Among 11 crystals of two elements, one with a transverse speed of sound of 1.561 km/s is sought, within 0.090 km/s. The transverse speed of sound comes from PBEsol runs in the unnamed plane-wave code, one candidate after the other. Earlier calculations give the mean nearest-neighbour distance of each candidate:

| candidate | structure | mean nearest-neighbour distance (Å) |
|---|---|---|
| Th3Na | Cu3Au type | 3.50 |
| MgTe | NiAs type | 2.95 |
| InS | rock salt | 2.79 |
| NaCu2 | cubic Laves | 2.66 |
| NbMo3 | Cmmm | 2.70 |
| IrO2 | I4_1/amd | 1.97 |
| YSn3 | Cu3Au type | 3.28 |
| Ti3Mo2 | R-3m | 2.63 |
| NbGe2 | I4/mmm | 2.75 |
| GeC | P3m1 | 1.97 |
| PtIr3 | Cu3Au type | 2.72 |

The choice is guided by earlier results for crystals of two elements: where the mean nearest-neighbour distance is larger, the transverse speed of sound is mostly lower.

The first candidate is NaCu2, with a transverse speed of sound of 2.626 km/s. Too high. Next comes YSn3, with a larger mean nearest-neighbour distance of 3.28 Å. Result: 1.693 km/s. By a straight line through the two latest results, the target lies near a mean nearest-neighbour distance of 3.37 Å. Th3Na, at 3.50 Å, is nearest and gives 1.503 km/s. This is the crystal that was looked for, so the search ends.